At which biaxial strain in the (001) plane does the volume per atom of NbVO4 (Cmmm) come to 11.227 Å³, within 0.009 Å³? Calculations with PBE in SIESTA are used to answer this. Calculations are available only at the following settings: -0.5, 0, +0.5 and +1 %.

The first setting tried is 0 %, and the value there is 11.161 Å³. It is known that stretching a crystal usually gives it more volume. With the current value too low, the next run therefore uses +0.5 % and returns 11.225 Å³. This value is acceptable, being within the tolerance, and the search concludes with two runs in all.